# Band gap of BN (zinc blende) as a function of shear strain between [110] and [001]

A series of PBEsol calculations with the unnamed code was used to identify the shear strain between [110] and [001] at which the band gap of BN (zinc blende) comes to 4.215 eV, within 0.004 eV. Calculations are available only at the following settings: 0, +0.75, +1.5 and +2.25 %.

At 0 %, the calculation gives 4.295 eV. The first run used the extreme setting and returned a value that was too high. This left settings on a single side of it, of which +0.75 % was tried next. The result was 4.272 eV.

A straight line through the last two runs reaches the target at about +2.61 %. The nearest available setting, +2.25 %, gives 4.214 eV. This lies within the tolerance of the target value, and the search therefore stops here.